# Search over pressure for the wanted mean nearest-neighbour distance of AlCo (CsCl type)

The question for AlCo (CsCl type) is at which pressure its mean nearest-neighbour distance reaches 2.407 Å, within 0.003 Å. We are answering it with LDA calculations in GPAW. Only 0, 5, 10, 15 and 20 GPa are open to us as settings for the runs.

Starting from 0 GPa, we get 2.425 Å. So far the result is too high. Since pressure usually brings the atoms closer together, we moved to 5 GPa next, and that gave 2.406 Å. This meets the target of 2.407 Å within the tolerance, and the search is finished. An interpolation between the runs puts the setting for exactly 2.407 Å at about 4.74 GPa.